**Finding the pressure that gives Nb (bcc) a target mean nearest-neighbour distance**

For Nb (bcc) we ask which pressure gives a mean nearest-neighbour distance of 2.78 Å within 0.01 Å. The answer comes from a series of PET-OMat-S calculations carried out in UPET. We can only run the calculation at the following settings: 0, 5, 10, 15 and 20 GPa.

We start at 0 GPa and obtain 2.87 Å.

The value so far is too high. Since pressure usually brings the atoms closer together, the next run uses 5 GPa, which gives 2.85 Å.

From the last two runs, a straight line suggests 22.5 GPa. We take the nearest available setting, 20 GPa, and obtain 2.78 Å.

Since this lies within the tolerance, we stop here.